Finding the pressure that gives BP (zinc blende) the wanted maximum zone-centre phonon frequency without LO shift

To find out at which pressure the maximum zone-centre phonon frequency without LO shift of BP (zinc blende) equals 830.80 cm⁻¹ within 4.00 cm⁻¹, a series of PBEsol runs was made in VASP. Runs exist for 0, 5, 10 and 20 GPa and for no other settings.

Starting at 0 GPa, we get 809.79 cm⁻¹. At the end of the range, the first run gave a value that is too low. That leaves settings on one side only. Next is 10 GPa, which gives 854.21 cm⁻¹. Going by a straight line through the last two runs, the target should be at about 4.7 GPa. Running at the nearest setting, 5 GPa, gives 832.85 cm⁻¹. That is within the tolerance, so the search stops here.